From 14 crystals of space group P4/nmm, find one with a maximum zone-centre phonon frequency without LO shift of 363.25 cm⁻¹, to within 10.00 cm⁻¹. Candidates are calculated singly with PBEsol in VASP 6.6.1.

Earlier calculations give the following values of volume per atom for the candidates.

\begin{tabular}{lr}
\hline
candidate & volume per atom (Å³) \\
\hline
BaAgSF & 20.13 \\
TaSiBi & 19.16 \\
SnPbSe2 & 27.29 \\
NaMgP & 21.10 \\
BaAl2 & 28.47 \\
NaCdSb & 26.83 \\
PbClF & 19.79 \\
KLiTe & 29.12 \\
LiAgSb2 & 21.40 \\
KLiS & 21.02 \\
RbZnBi & 32.16 \\
NaMgAs & 22.72 \\
CsMgSb & 35.45 \\
NbSiC & 11.85 \\
\hline
\end{tabular}

To choose the next candidate, use the trend seen earlier for crystals of space group P4/nmm: those with a larger volume per atom mostly have a lower maximum zone-centre phonon frequency without LO shift.

1. First comes LiAgSb2. Its maximum zone-centre phonon frequency without LO shift is 226.39 cm⁻¹.
2. That is too low, so a crystal with a smaller volume per atom comes next: NbSiC, with a volume per atom of 11.85 Å³. It gives 694.72 cm⁻¹.
3. Next comes TaSiBi, whose volume per atom of 19.16 Å³ is nearest to 18.61 Å³, where a straight line through the last two results reaches the target. It gives 353.92 cm⁻¹.

This is the crystal that was looked for, so the search ends here.